Target band gap among crystals that contain oxygen

The question here is which of the 9 crystals that contain oxygen comes to a band gap of 6.648 eV, to within 0.200 eV. Calculations are done one candidate at a time, with r2SCAN+D3(BJ)+SOC in the unnamed plane-wave code. For each candidate, the volume per atom is already known from earlier calculations and is given here.

| candidate | structure | volume per atom (Å³) |
|---|---|---|
| SiO2 | P4_2/mnm | 7.7 |
| Bi2SO2 | Pnnm | 17.8 |
| SnO2 | P4_2/mnm | 12.0 |
| GeO2 | P4_2/mnm | 9.2 |
| Ca2LaTaO6 | C2/m | 14.1 |
| CsOs2O6 | Fd-3m | 14.5 |
| ZrHfO4 | P-4m2 | 11.1 |
| Ba2LaTaO6 | C2/m | 16.0 |
| HfO2 | P4_2/mnm | 12.5 |

For crystals that contain oxygen, earlier results link a larger volume per atom to a smaller band gap in most cases, so candidates were chosen with this in mind. Bi2SO2 is calculated first and gives 0.908 eV. The value is below the target, so GeO2 is chosen for its smaller volume per atom of 9.2 Å³. Its result is 2.606 eV. With the result too low, the next choice is SiO2, which has a smaller volume per atom (7.7 Å³). The calculation gives 6.637 eV. That matches 6.648 eV closely enough, so the search stops after three runs.